# Finding the biaxial strain in the (0001) plane that gives MgZnO2 (R-3m) a target mean nearest-neighbour distance

For MgZnO2 (R-3m), the biaxial strain in the (0001) plane is varied until the mean nearest-neighbour distance comes to 2.1736 Å within 0.0020 Å. Runs use SIESTA with RPBE. Calculations can be run at -2, -1, 0, +1 and +2 % and at no other settings.

Run 1 at 0 %: 2.1633 Å.

It is known that stretching a crystal usually moves its atoms apart. As the value so far is too low, +1 % is chosen next and yields 2.1745 Å. The result lies within the tolerance of the target, and the search stops after two runs.